**Search for the strain along [100] under uniaxial stress at which SrCaRu2O6 (Imm2) reaches a given volume per atom**

At which strain along [100] under uniaxial stress does the volume per atom of SrCaRu2O6 (Imm2) reach 11.619 Å³, within 0.007 Å³? Calculations with PBEsol in Quantum ESPRESSO 7.5 answer this. Calculations can be run at -1.5, -0.75, 0, +0.75 and +1.5 % and at no other settings.

Run 1 at 0 %: 11.607 Å³. So far the value is too low. Given that stretching a crystal usually gives it more volume, +1.5 % is run next and produces 11.677 Å³. The target is bracketed by 0 % and +1.5 %. A run at +0.75 %, in between, gives 11.642 Å³. The target 11.619 Å³ lies between the results for the neighbouring settings 0 % and +0.75 %, but neither is within the tolerance. The closest is 0 %, with 11.607 Å³. A straight line between the two results reaches the target at about +0.26 %.